This section looks for one among 10 crystals that contain phosphorus with a formation energy of -2.21 eV/atom, within 0.08 eV/atom. Candidates are calculated one at a time with PBE+U in VASP 6.6.1. The following table gives the mean atomic mass of every candidate. This property is known in advance.

| candidate | structure | mean atomic mass (u) |
|---|---|---|
| Fe2P3O10 | P2_1/m | 24.3 |
| CoPO4 | Pnma | 25.7 |
| Co3P2O8 | P2_1/c | 28.2 |
| Cr3NiP4O16 | Pm | 24.8 |
| VZn2P2O9 | I4cm | 27.7 |
| Mn2FeP2O8 | P2_1/c | 27.4 |
| Gd6Co6AsP16 | I-43m | 64.4 |
| Eu2Cd2SiP | Pmmn | 98.0 |
| Gd2AlAu7P3 | I-4m2 | 139.5 |
| Na2EuP2C | P2_1/c | 45.3 |

For crystals that contain phosphorus, a higher mean atomic mass mostly goes with a higher formation energy. The search uses this as a guide.

The first candidate is Mn2FeP2O8. Its formation energy comes out as -2.47 eV/atom. Since this is too low, Co3P2O8 is chosen next. Its mean atomic mass, 28.2 u, is higher. It gives -2.18 eV/atom. That matches the target. No further crystal needs to be checked.